We search for the biaxial strain in the (001) plane that brings the density of CaTiO3 (I4/mcm) to 3.945 g/cm³ within 0.010 g/cm³, using rigid-ion Morse in LAMMPS. The setup permits calculations at -2.4, -1.2, 0, +1.2 and +2.4 % and at no other settings.

The first run, at 0 %, gives 4.002 g/cm³. The current result is too high, and stretching a crystal usually lowers its density. The search therefore tries +1.2 % next and obtains 3.946 g/cm³. This is close enough to 3.945 g/cm³ to meet the tolerance, so no further runs follow.